This search looks for the biaxial strain in the (100) plane that brings the band gap of Al2GaN3 (C222) to 2.9 eV, to within 0.1 eV, using LDA in CP2K 2026.2. Before these calculations, the crystal structures had been relaxed with a different method, r2SCAN. Because runs can only be performed at 0, +1, +2 and +3 %, the question comes down to choosing among these settings.

The first run, at +2 %, gives 3.1 eV. This result is above the target, and one run alone cannot show which way the setting should move, so the next run is made at +1 %, giving 3.2 eV. Going that way made things worse, so the search switches sides and lands at +3 %, with a result of 2.9 eV. That is within the tolerance, so the search ends there, after three runs.